This search determines the biaxial strain in the (001) plane that brings the maximum zone-centre phonon frequency without LO shift of TiSi (Pnma) to 432.36 cm⁻¹, within 0.80 cm⁻¹. Calculations use SevenNet-l3i5 and are performed in SevenNet. Runs are available only at the following settings: -0.5, 0, +0.5 and +1 %.

At −0.5 %, the calculated value is 443.19 cm⁻¹.

The first run used a setting at one end of the available range and gave a value above the target. Only settings on one side remain. The next run uses +0.5 % and gives 432.03 cm⁻¹.

The search is terminated: the tolerance is satisfied after two runs.

An interpolated estimate for reaching exactly 432.36 cm⁻¹ is +0.470 %.